This search looks among 13 crystals that contain platinum for one with a longitudinal speed of sound of 5.842 km/s, within 0.070 km/s. Candidates are calculated one by one with MACE-MPA-0 in MACE.

Earlier calculations give the volume per atom of each candidate. The table lists these values.

| candidate | structure | volume per atom (Å³) |
|---|---|---|
| Zr2Pt2SiGe3 | Pmm2 | 17.392 |
| Al4CoNi2Pt | P4/mmm | 12.548 |
| Al2CoPt3 | P4mm | 14.042 |
| NiPd3Pt2Ge3 | Pm | 15.024 |
| Al2CoPt | Heusler | 13.115 |
| PtW3 | Pm-3n | 15.514 |
| Ni2Pd2PtRuSi3 | Amm2 | 13.164 |
| ZrPtGe2 | Pmma | 17.731 |
| FePtSiGe | P2_1 | 13.990 |
| Fe5Co2NiPt2 | P2/m | 12.679 |
| ScNi2Pt3 | Cmmm | 15.847 |
| Fe2PdPt | C2/m | 14.165 |
| MnCo2Ni4PtB8 | Cm | 8.304 |

Among crystals that contain platinum, a larger volume per atom mostly goes with a lower longitudinal speed of sound. This follows from earlier results and guides the search. Al2CoPt3 is the first candidate. It gives 4.173 km/s. This is under the target. Next is MnCo2Ni4PtB8, with a smaller volume per atom of 8.304 Å³. The result is 6.457 km/s. The value exceeds the target. Al4CoNi2Pt, whose volume per atom is larger at 12.548 Å³, is calculated next. It gives 5.875 km/s. This crystal is the one we looked for. The search ends here.